**Picking from arsenic-doped crystals a crystal with the right substitution energy**

To find a crystal with a substitution energy of 0.83 eV (within 0.04 eV) among 10 arsenic-doped crystals, I ran MACE-MPA-0+D3(BJ) calculations in MACE 0.3.16, one candidate after another.

The table below gives the change in volume per atom for each candidate, taken from earlier calculations.

```
candidate    crystal structure                      defect  change in volume (%)
Cd5TeSeS3                  R3m  As-doped, cell of 40 atoms                -0.914
WMoS4                    P-6m2  As-doped, cell of 24 atoms                 0.806
Bi3SbTe5Se                 R3m  As-doped, cell of 40 atoms                -0.711
W2SeS3                   P-3m1  As-doped, cell of 36 atoms                -0.375
Na2PdC2                  P-3m1  As-doped, cell of 30 atoms                 3.737
Zr2SN2                P6_3/mmc  As-doped, cell of 30 atoms                 0.819
YGa4InN6                  P3m1  As-doped, cell of 36 atoms                 3.994
Ga2In2TeSe3               P3m1  As-doped, cell of 32 atoms                -0.464
InTe                  P6_3/mmc  As-doped, cell of 32 atoms                -0.633
Cd3TeSeS                    Cm  As-doped, cell of 24 atoms                -1.397
```

I chose candidates with one trend in mind: in earlier results for arsenic-doped crystals, those with a larger change in volume per atom tend to have a higher substitution energy.

For As-doped Zr2SN2, the first candidate, the substitution energy came out as 2.01 eV.

Being above the target, this pointed towards a smaller change in volume per atom, so I took As-doped Cd5TeSeS3 next, with a change in volume per atom of -0.914 %, and got 0.81 eV.

This crystal fits the target, so no further candidates needed checking.